Target: volume per atom of Ti4CN3 (Cmmm) equal to 9.454 Å³, within 0.007 Å³. The strain along [001] under uniaxial stress needed is found from GFN1-xTB calculations in tblite 0.8.0. Calculations can be carried out at 0, +1.2, +2.4 and +3.6 % and at no other settings.

The search begins at +1.2 %, which gives 9.408 Å³.

Because stretching a crystal usually gives it more volume, and the value obtained so far is too low, the search was moved to +2.4 %. This run gave 9.453 Å³.

This meets the target of 9.454 Å³ within the tolerance. No further runs were made.